Target: a minimum direct gap of 1.861 eV for BiSBr (single layer), within 0.010 eV. The biaxial strain in its plane is varied, and each run is calculated with PBE in VASP. The underlying structures come from a prior relaxation with PBEsol. Results can be obtained for -1.5, -0.75, 0, +0.75 and +1.5 %, but not for intermediate or other settings.

The run at −0.75 % comes first and gives 1.955 eV.

Too high, and the direction is not yet known. A probe at −1.5 % gives 2.000 eV.

A straight line through the last two runs reaches the target at about +0.82 %. The nearest available setting, +0.75 %, gives 1.858 eV.

This is within tolerance of the target, 1.861 eV, and the search ends after three runs.

The runs described above are collected below in the order performed.

| strain (%) | minimum direct gap (eV) |
|---|---|
| −0.75 | 1.955 |
| −1.5 | 2.000 |
| 0.75 | 1.858 |